## Determination of the pressure required for a target maximum zone-centre phonon frequency without LO shift in Si3Ge (R3m)

The maximum zone-centre phonon frequency without LO shift of Si3Ge (R3m) was calculated with UPET 0.3.1 at the PET-OMAD-S level for several values of the pressure, until a value of 497.75 cm⁻¹ was reached within 0.50 cm⁻¹. Only the settings 0, 0.5, 1 and 1.5 GPa could be sampled in the calculations.

A first run at 1 GPa gave 494.59 cm⁻¹.
A second run at 0 GPa was made to determine the direction, since the first value was too low. It yielded 487.91 cm⁻¹.
A linear estimate from the previous two runs suggests 1.47 GPa. Accordingly, 1.5 GPa was chosen as the nearest available setting, yielding 497.87 cm⁻¹.
This result agrees with the target within the tolerance, so that no further runs were required.